Finding the share of In replaced by Y that gives GaInN2 (P3m1) a chosen mean nearest-neighbour distance

We want the mean nearest-neighbour distance of GaInN2 (P3m1) to come to 2.0191 Å, within 0.0010 Å, and ask which share of In replaced by Y achieves this. The answer comes from PBEsol calculations in VASP. Only the settings 0, 33.3, 66.7 and 100 % are open to calculation, and no values in between can be tried.

Our first calculation is made at 0 %. It gives 1.9928 Å. Starting at an end of the range gave a value that was too low. That leaves a single direction to search in, and the next choice is 33.3 %. It yields 1.9996 Å.

The last step went the right way but not far enough, so we go on to 100 %. This gives 2.0192 Å. This is within the tolerance, and the search ends here after three runs. Between the runs, interpolation gives about 99.7 % as the setting for exactly 2.0191 Å.